## Finding a crystal with a chosen longitudinal speed of sound among crystals with the cubic perovskite structure

The task is to find, among 14 crystals with the cubic perovskite structure, a crystal whose longitudinal speed of sound is 3.97 km/s within 0.20 km/s. The calculations use PBEsol in VASP 6.6.1. They are done one candidate at a time.

Earlier calculations give the volume per atom of each candidate. The table lists these values.

<table>
<tr><th>candidate</th><th>volume per atom (Å³)</th></tr>
<tr><td>SrSnO3</td><td>13.42</td></tr>
<tr><td>SrPbO3</td><td>15.17</td></tr>
<tr><td>BaRuO3</td><td>12.67</td></tr>
<tr><td>CsGeI3</td><td>40.44</td></tr>
<tr><td>LuGaO3</td><td>10.76</td></tr>
<tr><td>CaWO3</td><td>12.19</td></tr>
<tr><td>BaNaF3</td><td>14.71</td></tr>
<tr><td>CaLiH3</td><td>9.16</td></tr>
<tr><td>BaGeO3</td><td>12.10</td></tr>
<tr><td>KNbO3</td><td>12.67</td></tr>
<tr><td>CaTlF3</td><td>17.37</td></tr>
<tr><td>TlGeI3</td><td>37.56</td></tr>
<tr><td>TlBiO3</td><td>15.30</td></tr>
<tr><td>CsPbF3</td><td>22.25</td></tr>
</table>

We know something from earlier results. In crystals with the cubic perovskite structure, the longitudinal speed of sound is mostly lower when the volume per atom is larger. The search uses this.

Starting with CsPbF3, we obtain 3.41 km/s.

The last result is too low. So the next candidate has a smaller volume per atom: TlBiO3, at 15.30 Å³. It gives 4.33 km/s.

Drawing a straight line through the last two results gives about 18.02 Å³ for the volume per atom. Of those left, CaTlF3 (17.37 Å³) is nearest: 3.98 km/s.

This crystal is the one sought. The search took three runs.